## Band gap across crystals that contain cadmium: a targeted search

Among 8 crystals that contain cadmium, one is sought whose band gap lies within 0.10 eV of 2.97 eV. Each candidate is calculated in turn with LDA in FLEUR. The crystal structures had been relaxed beforehand with PBEsol. For each candidate the mean atomic mass is known in advance. The table gives these values.

```
candidate   structure  mean atomic mass (u)
CdAu             Pmma                 154.7
Ti2ZnCdO6          R3                  37.0
Cd4SeS3         Pm-3m                  78.1
Sc2CdAuGe2       Pmm2                  90.8
CdTe2            Pa-3                 122.5
Mg2CdS3        Cmc2_1                  42.9
MgCdSeS           R3m                  61.9
CdHg3Te4           Cm                 153.1
```

Earlier work on crystals that contain cadmium shows that a higher mean atomic mass is mostly found together with a smaller band gap, and this is used to direct the search.

The first candidate is CdHg3Te4, and its band gap comes out at 0.00 eV. The result falls short of the target. The next candidate therefore has a lower mean atomic mass: Ti2ZnCdO6 (37.0 u), which gives 3.03 eV. The result matches the target of 2.97 eV, so this crystal is the one looked for, found after two runs.